The question is which of 8 crystals of space group C222_1 has a band gap of 6.518 eV, within 0.200 eV. The band gap is calculated for one candidate at a time with PBE in CP2K. All calculations start from structures previously relaxed with PBEsol.

The table below lists the mean atomic mass, already known, for each candidate.

\begin{tabular}{lr}
\hline
candidate & mean atomic mass (u) \\
\hline
Y3TaO7 & 51 \\
GaPO4 & 27 \\
Sc3TaO7 & 39 \\
AlPO4 & 20 \\
AlGaInP3 & 51 \\
SiCO4 & 17 \\
SrMnO3 & 38 \\
SnSiO4 & 35 \\
\hline
\end{tabular}

The choice draws on earlier results for crystals of space group C222_1: those with a higher mean atomic mass mostly show a smaller band gap.

First in line is SrMnO3, whose band gap is 0.828 eV. Since the result is below the target, the next candidate has a lower mean atomic mass. The choice is SiCO4 (17 u), which gives 6.504 eV. This crystal is the one the search was looking for, found after two runs.